The density of Ta2O5 (C2/c) as a function of the share of Ta replaced by V

To find the share of Ta replaced by V that brings the density of Ta2O5 (C2/c) to 7.6 g/cm³ within 0.2 g/cm³, a series of PET-OMat-S+D3(BJ) calculations was run in UPET. Calculations are, however, available only at 0, 25, 50, 75 and 100 %, so the answer must be drawn from these settings alone.

We begin at 50 %, which gives 6.6 g/cm³.

To learn how the value responds, a second calculation is carried out at 100 %, the first having come out too low. It yields 4.2 g/cm³.

Drawing a straight line through the two most recent results, one expects the target at roughly 29 %. At 25 %, the nearest available setting, the value is 7.7 g/cm³.

With the target met to within the tolerance, nothing further is required.